The task is to find, among 11 crystals of space group P312 that contain oxygen, one whose lattice parameter a equals 5.11 Å within 0.02 Å. Each candidate is calculated in turn with VASP 6.6.1 at the PBEsol level. The mean atomic mass of each candidate is already known and is listed below.

| candidate | mean atomic mass (u) |
|---|---|
| BaTaSbO6 | 59.56 |
| SrGeTeO6 | 42.65 |
| SrBiAsO6 | 51.95 |
| InAg5PO6 | 60.09 |
| Hf6CO | 137.37 |
| AlGaIn2O4 | 48.79 |
| GeSnO4 | 42.56 |
| InAg5AsO6 | 63.47 |
| InAg5BiO6 | 73.78 |
| InAg5SbO6 | 67.07 |
| GaBiSeO6 | 50.41 |

The choice is guided by earlier results for crystals of space group P312 that contain oxygen, in which the lattice parameter a is mostly larger where the mean atomic mass is higher.

A first calculation is made for SrBiAsO6, giving 5.26 Å.

Since the result is too high, a lower mean atomic mass is required. The candidate SrGeTeO6 (42.65 u) gives 5.10 Å.

This is the crystal that was sought, and the search ends after two runs.